Finding a crystal with a given maximum zone-centre phonon frequency without LO shift among crystals of space group P6_3/mmc

The aim is to find, among 13 crystals of space group P6_3/mmc, one with a maximum zone-centre phonon frequency without LO shift of 281.44 cm⁻¹, within a tolerance of 30.00 cm⁻¹. The calculations use r2SCAN in GPAW 26.7.0 and are done one candidate at a time.

The volume per atom of each candidate is known from earlier calculations and is listed below.

```
candidate  volume per atom (Å³)
SrIn2P2                   26.34
BaHCl                     23.54
ZrBeSi                    14.56
Ti3Al                     16.55
LiTaTe2                   22.77
Na3P                      23.18
ScAl3C3                   11.62
CaAuAs                    22.53
NaBeSb                    23.07
SrIn2As2                  28.41
NaAuTe                    26.68
CaCuSb                    23.42
BaIn2P2                   28.15
```

The choice is guided by what earlier results show for crystals of space group P6_3/mmc: where the volume per atom is larger, the maximum zone-centre phonon frequency without LO shift is mostly lower.

The first candidate is NaAuTe, whose maximum zone-centre phonon frequency without LO shift comes out at 128.93 cm⁻¹. Too low. Moving to a smaller volume per atom, the search takes BaHCl, at 23.54 Å³, which returns 912.78 cm⁻¹. A straight line through the last two results puts the target at a volume per atom of about 26.07 Å³. Of the remaining candidates, SrIn2P2 comes nearest (26.34 Å³), and it gives 285.56 cm⁻¹. The result for SrIn2P2 is 285.56 cm⁻¹, which meets the target of 281.44 cm⁻¹ after three runs.